Runs with PBEsol in VASP are used to find the biaxial strain in the (0001) plane at which ZnS (P6_3mc) reaches a density of 4.15 g/cm³. A deviation of up to 0.01 g/cm³ is accepted. We can run at 0, +1, +2 and +3 %. No other settings are possible.

The first run, at 0 %, gives 4.20 g/cm³. So far the result is too high. Since stretching a crystal usually lowers its density, the next run uses +2 %. The result is 4.10 g/cm³.

A straight line through the last two runs reaches the target at about +1.0 %. The nearest available setting is +1 %. It gives 4.15 g/cm³. This is close enough to the target of 4.15 g/cm³. The search is complete.

The runs appear below in the order in which they were carried out.

| strain (%) | density (g/cm³) |
|---|---|
| 0 | 4.20 |
| 2 | 4.10 |
| 1 | 4.15 |